Among 14 crystals that contain phosphorus, a crystal is sought whose Young's modulus is 130 GPa, within 10 GPa. Each candidate is calculated in turn with PET-OMat-S, using UPET 0.3.1.

From earlier calculations, the candidates have the following values of formation energy.

| candidate | structure | formation energy (eV/atom) |
|---|---|---|
| GaSb2AsP2 | Cm | 0.06 |
| TaNbP2 | Fmm2 | −0.96 |
| CrP | Pnma | −0.56 |
| Ga2InAs2P | Imm2 | −0.31 |
| AlGa2P2N | P3m1 | −0.37 |
| Li5MgP | P4/mmm | −0.31 |
| TaVP2 | Imm2 | −0.83 |
| Zr2PC | P-3m1 | −1.02 |
| Sr4Sn2BiSbP4 | I4mm | −0.71 |
| CaCoPdP2 | I-4m2 | −0.78 |
| Ga3As2P | Imm2 | −0.36 |
| B6Sb5P | P3m1 | 0.33 |
| Al2In4Sb3P3 | Cm | −0.18 |
| Ga4In2As3P3 | P3m1 | −0.28 |

The choice is guided by earlier results for crystals that contain phosphorus: in these, a higher formation energy mostly accompanies a lower Young's modulus.

Starting with Ga2InAs2P, the result is 87 GPa.

The result falls short of the target, so the search turns to a lower formation energy. With CrP, whose formation energy is −0.56 eV/atom, the value is 303 GPa.

Drawing a straight line through the two latest results gives a formation energy of about −0.36 eV/atom. Ga3As2P, with −0.36 eV/atom, is closest among those left and yields 101 GPa.

The last two results, joined by a straight line, point to a formation energy near −0.39 eV/atom. The closest remaining candidate, AlGa2P2N (−0.37 eV/atom), gives 127 GPa.

With the target at 130 GPa, this result is close enough, and the search concludes with this crystal.